The question to be answered is which of 12 crystals that contain germanium has a bulk modulus of 54.84 GPa, within 5.00 GPa. The bulk modulus is calculated for one candidate at a time with SevenNet-0 in SevenNet. The table below lists the volume per atom of the candidates, taken from earlier calculations.

```
candidate	volume per atom (Å³)
SiGe7 (P-43m)	23.17
Pd4SiGe (Pmn2_1)	15.05
Lu2SiGeO7 (Pm)	12.93
InGe (zinc blende)	30.26
CoNi2Ge6 (P-3m1)	15.59
Ni3PtSi2Ge2 (Pm)	13.71
GeSn3F8 (C2)	19.01
Si3Ge2SnN8 (Pm)	12.30
Ca6GeSnO2 (Fm-3m)	22.00
Zn2Ga2CdGeO8 (Cm)	11.68
Ni4Si3Ge (Pm)	12.56
Mn3ZnGe2 (P6/mmm)	14.91
```

Earlier results for crystals that contain germanium show a tendency for a larger volume per atom to go with a lower bulk modulus, and this tendency guides the search.

1. A first calculation is made for CoNi2Ge6, giving 106.91 GPa.
2. The value lies above the target. A candidate with a larger volume per atom is therefore needed, and Ca6GeSnO2, with 22.00 Å³, is calculated, giving 55.13 GPa.

This crystal meets the target within the tolerance, and no further candidates are examined after two runs.